This entry records a search among 12 sheets that contain bismuth for one with an energy above the bulk of 0.358 J/m², within 0.006 J/m². Candidates are calculated one after another with PET-OMat-S+D3(BJ), using UPET 0.3.1. For reference, the table below lists the layer spacing of every candidate from previous calculations.

```
candidate,form,layer spacing (Å)
Bi2Sb4Te3Se6,2 layers,9.558
GeSnBi4Te8,2 layers,13.912
BiSb3Te6,2 layers,10.131
Bi2Se3,2 layers,9.542
Bi2S3,2 layers,9.192
AgBiP2Se6,3 layers,6.546
Bi2Sb4Te7Se2,2 layers,9.995
InBiSe3,2 layers,9.367
Bi2Te2Se,2 layers,9.918
Bi2Te3,2 layers,10.197
CaBiS2F,2 layers,13.749
BiSbS2I2,2 layers,8.428
```

In earlier results for sheets that contain bismuth, those with a larger layer spacing have mostly had a higher energy above the bulk. This trend, which holds for sheets that contain bismuth, is used to guide the choice.

1. First, Bi2Te2Se is calculated: 0.416 J/m².
2. Since this lies above the target, the next candidate is Bi2S3, with a smaller layer spacing of 9.192 Å. It gives 0.323 J/m².
3. The last two results, joined by a straight line, reach the target at a layer spacing of approximately 9.465 Å. The next candidate is therefore Bi2Se3 (9.542 Å), giving 0.360 J/m².

This crystal is therefore the one that was looked for, and no further candidates need checking.